### What strain along [001] under uniaxial stress gives B4AsP3 (I-42m) the minimum direct gap we are after

At what strain along [001] under uniaxial stress does the minimum direct gap of B4AsP3 (I-42m) reach 1.454 eV, to within 0.030 eV? Calculations with LDA in GPAW answer the question. Before any of these values were calculated, the structures were relaxed using PBEsol. The calculations can only be run at a fixed set of settings, however: -3, -2, -1 and 0 %.

We begin at 0 %, which yields 1.526 eV.

The search began at an extreme setting, and the result came out too high. That leaves settings on one side only. Trying -2 % next gives 1.181 eV.

Since the results at -2 % and 0 % bracket the target, we try -1 %, which sits between them, and obtain 1.369 eV.

The search ends without a match. The target of 1.454 eV lies between the results for -1 % and 0 %, which are neighbouring settings, but neither comes within the tolerance. The closer of the two is 0 %, at 1.526 eV, and a straight line between the two results would reach the target at about -0.5 %.